### Setting the strain normal to the plane of YAl3O6 (C2/m) through the biaxial strain in the (001) plane

The question is at which biaxial strain in the (001) plane the strain normal to the plane of YAl3O6 (C2/m) reaches 0.55 %, within 0.10 %. It is answered by calculations with PBE in VASP 6.6.1. At settings other than -1.5, -0.75, +0.75 and +1.5 %, no runs could be done.

Starting at -1.5 %, one obtains 1.03 %. It is known that a crystal that is stretched in a plane usually gets thinner across it. With the current value too high, the search therefore moves to -0.75 %, where the result is 0.52 %. The result therefore agrees with the target of 0.55 % within the tolerance, and no further run is needed. Between the runs, exactly 0.55 % is reached at an interpolated setting of about -0.794 %.